**Picking a crystal by its surface energy among films with (0001) faces that contain aluminium**

Here's the question. We have 8 films with (0001) faces that contain aluminium. Which one has a surface energy of 0.81 J/m², within 0.03 J/m²? We calculate the surface energy with PBE in GPAW, one candidate at a time. The table below shows the mean nearest-neighbour distance for each candidate. We have these from earlier calculations.

```json
[
  {"candidate": "AlP(0001)", "crystal structure": "R-3m", "film": "19.7 Å", "mean nearest-neighbour distance (Å)": 2.34},
  {"candidate": "Li3Al2(0001)", "crystal structure": "R-3m", "film": "4.7 Å", "mean nearest-neighbour distance (Å)": 2.66},
  {"candidate": "Al3Pt2(0001)", "crystal structure": "P-3m1", "film": "15.7 Å", "mean nearest-neighbour distance (Å)": 2.55},
  {"candidate": "Al2Cu(0001)", "crystal structure": "CdI2 type", "film": "6.2 Å", "mean nearest-neighbour distance (Å)": 2.69},
  {"candidate": "AlCo2Si2(0001)", "crystal structure": "P-3m1", "film": "13.9 Å", "mean nearest-neighbour distance (Å)": 2.32},
  {"candidate": "Al3Ni2(0001)", "crystal structure": "P-3m1", "film": "4.9 Å", "mean nearest-neighbour distance (Å)": 2.44},
  {"candidate": "Al2O3(0001)", "crystal structure": "R-3c", "film": "4.4 Å", "mean nearest-neighbour distance (Å)": 1.76},
  {"candidate": "Al(0001)", "crystal structure": "P6_3/mmc", "film": "16.6 Å", "mean nearest-neighbour distance (Å)": 2.84}
]
```

Here is a useful trend. Among films with (0001) faces that contain aluminium, when the mean nearest-neighbour distance is larger, the surface energy is mostly lower. Earlier results show this. We follow it.

The first run is AlP(0001), and it gives 1.44 J/m². That's above the target. We go for a larger mean nearest-neighbour distance: Al2Cu(0001), with 2.69 Å. Result: 1.11 J/m². The value is too high, so we move to a larger mean nearest-neighbour distance. We take Al(0001) (2.84 Å) and get 0.82 J/m². That is close enough to 0.81 J/m². We are done after three runs.